## The formation energy of crystals that contain zirconium and a search for a target value

The task is to find, among 12 crystals that contain zirconium, a crystal whose formation energy is -2.658 eV/atom to within 0.100 eV/atom. I run r2SCAN calculations in the unnamed code for one candidate after another. The table shows the volume per atom of the candidates, taken from earlier calculations.

```
candidate,volume per atom (Å³)
Ba2ZrPdO6 (Fm-3m),13.7
ZrTiNbN3 (P3m1),10.8
ZrTi2VN2 (Amm2),12.7
ZrSi2 (fluorite),20.7
ZrS (P4/nmm),18.0
Ba2ZrSnO6 (P4/mmm),14.5
ZrTi2Pb3O9 (P4/mmm),13.0
ZrTi4N5 (I4/m),10.1
ZrHfTi2Si4 (Pm),16.1
ZrGeO4 (Pmn2_1),11.1
Zr2Ni (I4/mcm),18.3
Zr2NbO6 (P-3m1),10.7
```

Earlier results on crystals that contain zirconium link a larger volume per atom to a higher formation energy in most cases, and I rely on that when picking candidates. First I calculate Zr2NbO6, which gives -3.288 eV/atom. That is too low, so I turn to a crystal with a larger volume per atom: ZrTi2VN2, whose volume per atom is 12.7 Å³. It gives -1.261 eV/atom. From the last two results, a straight line suggests a volume per atom near 11.3 Å³. I take ZrGeO4, the nearest of those left at 11.1 Å³, and obtain -2.673 eV/atom. This candidate is the one I wanted, found after three runs.